The goal is to find, among 16 films with (0001) faces, a crystal whose surface energy is 2.70 J/m² to within 0.07 J/m². The surface energy was computed with rigid-ion Morse in LAMMPS, candidate by candidate. These are the mean nearest-neighbour distance values from earlier calculations, one per candidate:

| candidate | crystal structure | film | mean nearest-neighbour distance (Å) |
|---|---|---|---|
| Li2MnO2(0001) | P-3m1 | 15.7 Å | 2.03 |
| CaSnO3(0001) | R-3 | 15.2 Å | 2.08 |
| TiZnO3(0001) | R-3 | 18.4 Å | 1.92 |
| MgTiO3(0001) | R-3 | 4.7 Å | 1.78 |
| MgO(0001) | P6_3/mmc | 12.7 Å | 2.02 |
| Al2O3(0001) | R-3c | 8.7 Å | 1.75 |
| TiNiO3(0001) | R-3 | 4.5 Å | 1.78 |
| ZnSnO3(0001) | R-3 | 19.1 Å | 2.00 |
| TiCoO3(0001) | R-3 | 9.3 Å | 1.93 |
| MgSnO3(0001) | R-3 | 9.5 Å | 2.00 |
| Sc2O3(0001) | R-3c | 4.8 Å | 1.99 |
| MgGeO3(0001) | R-3 | 18.3 Å | 1.88 |
| MgSiO3(0001) | R-3 | 13.7 Å | 1.78 |
| Ti3Zn2O8(0001) | R-3m | 4.7 Å | 1.95 |
| Gd2O3(0001) | R-3c | 7.5 Å | 2.20 |
| SiO2(0001) | P3_221 | 7.3 Å | 1.54 |

Looking at earlier results for films with (0001) faces, those with a larger mean nearest-neighbour distance tend to have a lower surface energy. I used that to pick candidates. MgTiO3(0001) comes first, at 2.42 J/m². Too low. Moving to a smaller mean nearest-neighbour distance, the next candidate is Al2O3(0001) (1.75 Å), which gives 2.74 J/m². This crystal fits 2.70 J/m², which means the search is over after two runs.